**Finding the biaxial strain in the (0001) plane that gives MgAl2SiO6 (P-3m1) a chosen minimum direct gap**

The task here is to find the biaxial strain in the (0001) plane that brings the minimum direct gap of MgAl2SiO6 (P-3m1) to 3.04 eV, with a tolerance of 0.10 eV. The answer comes from calculations with G0W0@PBEsol using VASP. The crystal structures were relaxed beforehand with PBE+D3(BJ), a different method from the one used for these values. Calculations are available only at the following settings: -3, -1.5, 0, +1.5 and +3 %.

We start at 0 % and obtain 4.05 eV. Too high, then. One result alone does not show the direction, so the next run is at -1.5 %. The result is 4.56 eV. From a straight line through the two most recent results, the target lies at about +3.0 %. So the next run is at +3 %, the nearest available setting. It gives 3.01 eV. This lies close enough to the target, and we stop here.